Using PET-OMat-S in UPET 0.3.1, we calculate the maximum zone-centre phonon frequency without LO shift of 12 crystals of three elements, one at a time, until we find one at 331 cm⁻¹ within 20 cm⁻¹.

From earlier calculations, we already know the mean nearest-neighbour distance of each candidate. The table below lists these values.

| candidate | mean nearest-neighbour distance (Å) |
|---|---|
| TaMnZn (Ama2) | 2.4669 |
| Mg2SeS (R-3m) | 2.6660 |
| Al5Ni4Pt (P4/mmm) | 2.5194 |
| SrV2C2 (P4mm) | 2.1149 |
| RuMo5N6 (P-3m1) | 2.1595 |
| Al2CoNi (Pmm2) | 2.4531 |
| TaNi6Si4 (P-6m2) | 2.3040 |
| MnCuTe2 (P-3m1) | 2.8029 |
| Li2CuCl3 (P-3m1) | 2.5623 |
| Ta3NiC4 (Immm) | 1.8842 |
| Pd4Si3Ge (P2_1) | 2.4611 |
| CoNi2B3 (Cmcm) | 1.9458 |

We can use what earlier results tell us about crystals of three elements. In these, the ones with a larger mean nearest-neighbour distance mostly have a lower maximum zone-centre phonon frequency without LO shift, and this steers the search.

The search opens with Al2CoNi, whose calculated maximum zone-centre phonon frequency without LO shift is 363 cm⁻¹.

The value lies above the target, so we turn to Al5Ni4Pt, whose mean nearest-neighbour distance of 2.5194 Å is larger. It comes out at 352 cm⁻¹.

Joining the last two results with a straight line points to a mean nearest-neighbour distance of about 2.6460 Å. Among the remaining crystals, Mg2SeS is closest with 2.6660 Å. It yields 337 cm⁻¹.

That makes this crystal the one we wanted, and the search is done.